For MgZn2O3 (Cmc2_1), the question was which strain along [010] under uniaxial stress would bring the volume per atom to 12.29 Å³, within 0.01 Å³. Runs with PET-OMat-S in UPET 0.3.1 were made to settle it. Runs could be carried out only at -1.6, -0.8, 0, +0.8 and +1.6 %, so the search was restricted to these settings.

The first run, at 0 %, gave 12.35 Å³. At this stage the value was too high. It is known that stretching a crystal usually gives it more volume. The search therefore continued with -0.8 %, and the result was 12.31 Å³.

That step moved in the right direction but fell short, so we went on to -1.6 % and obtained 12.28 Å³. This fell within the tolerance, so the search was complete after three runs. An interpolation between the runs placed the exact value of 12.29 Å³ at about -1.333 %.